For Rb2NiTe2 (Immm), the strain along [010] under uniaxial stress is sought at which the uniaxial stress equals 0.3 GPa within 0.1 GPa. All runs use MACE-MPA-0 in MACE 0.3.16. The data cover the settings -2, -1, +1 and +2 % and no others.

At −1 %, the starting point, the result is −0.2 GPa.

Given that more stretching needs more tensile stress, and that the present result is too low, the search continues with +1 %. The value there is 0.2 GPa.

That result meets the target of 0.3 GPa within the tolerance, so no further runs are needed.